I wanted the biaxial strain in the (001) plane at which CaV4CuO12 (P-1) has a strain normal to the plane of -0.32 %, to within 0.06 %. To find it, I ran PET-OMat-S in UPET. Runs are possible at -1.5, -0.75, +0.75 and +1.5 % and at no other settings.

At +1.5 % the result is -0.56 %. The result so far is too low. Since a crystal that is stretched in a plane usually gets thinner across it, I moved to +0.75 %, which gives -0.32 %. That meets the target: +0.75 %, with -0.32 %, after two runs.